To find the share of Cd replaced by Mg giving ZnCd4Se2S3 (Imm2) a lattice parameter b of 20.768 Å (tolerance 0.030 Å), a series of r2SCAN calculations was run in VASP 6.6.1. Runs are limited to 0, 37.5, 50, 87.5 and 100 %.

The search starts at 100 %, with a result of 20.343 Å. Run 1 was made at an extreme setting. Its result falls short of the target, which leaves the settings on one side as the only candidates. 50 % follows and yields 20.667 Å. A straight line through the last two runs reaches the target at about 34 %. The nearest available setting is 37.5 %, which gives 20.754 Å. The deviation from the target is within the tolerance, which ends the search.

A complete list of the runs, in order of execution, follows.

| share replaced (%) | b (Å) |
|---|---|
| 100 | 20.343 |
| 50 | 20.667 |
| 37.5 | 20.754 |